Setting share of S replaced by Se so that HgS (zinc blende) has the wanted mean nearest-neighbour distance

This search concerns HgS (zinc blende): which share of S replaced by Se gives a mean nearest-neighbour distance of 2.5823 Å, within 0.0050 Å? Each run is a Stillinger-Weber calculation in LAMMPS 22 Jul 2025. Only the settings 0, 25, 50, 75 and 100 % are available, so the search is limited to these values.

We start at 50 % and get 2.5663 Å. This falls short of the target. A second run at 100 % shows how the value responds, giving 2.6345 Å.

Since the runs at 50 % and 100 % bracket the target, the next setting is 75 %, in between. It gives 2.5804 Å. The result matches the target within the tolerance, so we stop here. If exactly 2.5823 Å were needed, interpolation between the runs points to about 75.9 %.